Which strain along [100] under uniaxial stress brings the density of Si3Ge5 (Pmm2) to a set value?

At which strain along [100] under uniaxial stress does the density of Si3Ge5 (Pmm2) reach 4.310 g/cm³, within 0.004 g/cm³? You answer this with r2SCAN calculations in VASP 6.6.1. You can run the calculation only at -1.5, -0.75, 0, +0.75 and +1.5 %.

You start at 0 % and obtain 4.289 g/cm³. So far the result is too low. We know that stretching a crystal usually lowers its density. This tells us which side to search, and the next run uses -0.75 %, which gives 4.308 g/cm³. With this result the search is complete.